# Which strain along [111] under uniaxial stress gives Y2Ge2O7 (Fd-3m) the wanted minimum direct gap

This entry records a search over strain along [111] under uniaxial stress for Y2Ge2O7 (Fd-3m). The target is a minimum direct gap of 5.26 eV, within 0.01 eV, and each run is an HSE06@PBE calculation in GPAW 26.7.0. I used structures relaxed with r2SCAN as input for these calculations. The available runs cover -1.2, 0, +1.2 and +2.4 % and nothing in between.

I start at 0 % and get 5.18 eV. That is too low, and one run does not tell me which way to go, so I try +1.2 % next. It gives 5.10 eV. Drawing a straight line through the last two results puts the target at about -1.2 %. At -1.2 %, the nearest setting I can use, the result is 5.26 eV. This result meets the target within the tolerance, and three runs were enough.